The task is to find the strain along [001] under uniaxial stress at which Y2ScIn3N6 (C2) has a density of 6.819 g/cm³, within 0.005 g/cm³. I use r2SCAN in VASP 6.6.1 for the calculations. I can only run the calculations at 0, +0.8, +1.6 and +2.4 %, so the answer must be picked from these settings.

At 0 %, the first result is 6.846 g/cm³. The value so far is too high. Since stretching a crystal usually lowers its density, I know which side to search on, and I try +0.8 % next. It gives 6.816 g/cm³. This meets the target of 6.819 g/cm³ within the tolerance, and the search stops.